The aim is to find the strain along [0001] under uniaxial stress at which BN (wurtzite) has a density of 3.58 g/cm³, within 0.01 g/cm³. Each run is an LDA calculation in the unnamed code. Runs are possible at -3, -1.5, 0, +1.5 and +3 % only.

The first run, at -3 %, gives 3.68 g/cm³. The search moves to -1.5 %, because the value is too high and stretching a crystal usually lowers its density. At -1.5 % the result is 3.63 g/cm³. From the last two runs, a linear estimate gives roughly 0.0 %. The closest setting that can be used is 0 %. It yields 3.58 g/cm³. This is within the tolerance, and the search ends after three runs.